The task was to find a crystal with a volume per atom of 38.605 Å³, within 0.600 Å³, among 11 crystals of space group P4/mmm. Calculations used r2SCAN in VASP 6.6.1, one crystal after another.

Each candidate came with a known mean atomic mass, shown below.

```
candidate      mean atomic mass (u)
La4BiSbO4                      95.0
Ti2TaAlRu4                     88.5
Cs2HgPbBr6                    115.3
HfGeSO2                        63.0
ZrTaSi2                        82.1
TaPb2SbO6                      81.3
Ba2SO                          80.7
Ba2Ca2Zn3HgO8                  55.0
TiMoN2                         43.0
ZrTiGe2O6                      38.0
Sr2TiPbO6                      52.6
```

Among crystals of space group P4/mmm, a higher mean atomic mass had mostly gone with a larger volume per atom in earlier results. We used this to choose.

1. The search began with Sr2TiPbO6, which gave 13.598 Å³.
2. Below the target. A crystal with a higher mean atomic mass was needed. We took Cs2HgPbBr6 (115.3 u), which gave 38.625 Å³.

That result lay within the tolerance. This was the crystal looked for, found after two runs.